Which of 15 crystals that contain hafnium has a formation energy of -2.3475 eV/atom, within 0.1000 eV/atom? The formation energy is calculated with PBE in GPAW, one candidate at a time.

Values of the mean nearest-neighbour distance are available for all candidates from earlier calculations. They are set out in the following table.

```
candidate,structure,mean nearest-neighbour distance (Å)
Hf3TiO8,P-4m2,2.038
HfTaSiGe,Pmmm,2.669
HfW2Mo3C6,P3m1,2.199
HfTaGa4,Pmmm,2.664
HfTiGe2,Pmma,2.705
HfSi2GeO8,P2/m,1.850
HfRe2,P6_3/mmc,2.745
BaHfAl2O6,Imm2,2.007
Zr2HfMoO8,P-4m2,2.095
ZrHfSn2S8,C222,2.546
Hf3N4,Fd-3m,2.125
HfNi2,cubic Laves,2.591
HfIn2GeO7,Cm,1.913
HfNbC2,R-3m,2.268
HfTaVC2,R3m,2.168
```

The choice is guided by earlier results for crystals that contain hafnium, in which the formation energy is mostly higher where the mean nearest-neighbour distance is larger.

The first crystal calculated is HfIn2GeO7, with a formation energy of -2.0321 eV/atom. Too high a value calls for a smaller mean nearest-neighbour distance, and HfSi2GeO8, with 1.850 Å, is calculated next, yielding -2.4118 eV/atom. This crystal is accordingly taken as the one that was looked for, and no further crystals are examined.